We search for the pressure that gives CoAgGe2 (Pmn2_1) a volume per atom of 15.168 Å³ within 0.030 Å³. The volume per atom is calculated with PBEsol in the unnamed plane-wave code. Only the settings 0, 1.5, 3 and 4.5 GPa are available for calculation.

Starting at 1.5 GPa, the result is 14.982 Å³.

The last result was too low. The relevant physical fact is that pressure lowers the volume per atom. Accordingly, 0 GPa was chosen next. This run gave 15.167 Å³.

The deviation from 15.168 Å³ is within the tolerance. In total, the search took two runs.